### Searching crystals of space group P-6m2 for a target density of states near the Fermi level

Among 9 crystals of space group P-6m2, we seek one whose density of states near the Fermi level is 0.107 states/eV per atom, within 0.010 states/eV per atom. Calculations with PBE in Quantum ESPRESSO check the candidates one at a time. The crystal structures were relaxed beforehand with a different method, rev-vdW-DF2.

We already know the mean atomic mass of all candidates. Here it is.

```
candidate,mean atomic mass (u)
TiReS4,60
TiReSe4,92
WMoP2I2,99
BeSiN2,16
BeSiP2,25
TiWP2I2,91
BeSiAs2,47
CrWP2I2,92
TiReTe4,124
```

The choice follows a trend seen in earlier results for crystals of space group P-6m2. In these crystals, the density of states near the Fermi level mostly rises with the mean atomic mass. A higher mean atomic mass usually means a higher density of states near the Fermi level.

The first candidate is BeSiP2. Its density of states near the Fermi level comes out at 0.460 states/eV per atom.

The result is above the target. We turn to a crystal with a lower mean atomic mass: BeSiN2, at 16 u. Its result is 0.104 states/eV per atom.

That does it. BeSiN2 gives 0.104 states/eV per atom, within range of 0.107 states/eV per atom.